To find which of 12 crystals that contain bismuth reaches a formation energy of -2.768 eV/atom to within 0.100 eV/atom, candidates were calculated in turn using PBEsol as implemented in SIESTA. The table below lists the candidates together with their volume per atom, taken from earlier calculations.

| candidate | structure | volume per atom (Å³) |
|---|---|---|
| Ag3Au3Bi2 | Pmm2 | 20.5 |
| LiBiO3 | R-3 | 12.7 |
| LiAgBi2O6 | R3 | 13.8 |
| AgBiSe2 | P3m1 | 31.1 |
| InAuBi | half-Heusler | 26.4 |
| CuPd3Sn2Bi2 | Pmm2 | 20.9 |
| GaBiAsP | Pmm2 | 27.7 |
| BiSbSe3 | Immm | 26.4 |
| LiAg2Bi | Heusler | 19.6 |
| Ba2TaBiO6 | P4/mmm | 15.8 |
| LaTi2BiO6 | R32 | 12.1 |
| SrCaMn2Bi4 | P4mm | 27.3 |

Among crystals that contain bismuth, a larger volume per atom has in earlier results mostly gone with a higher formation energy, which served as a guide in choosing the next candidate. The first candidate is AgBiSe2, whose formation energy comes out as -0.051 eV/atom. This is too high, so a crystal with a smaller volume per atom is taken next: LiAgBi2O6, with a volume per atom of 13.8 Å³. It gives -0.880 eV/atom. As the value is above the target, LaTi2BiO6 is chosen next for its smaller volume per atom of 12.1 Å³, and it gives -2.806 eV/atom. Its result meets the target of -2.768 eV/atom within the tolerance, which identifies it as the crystal sought.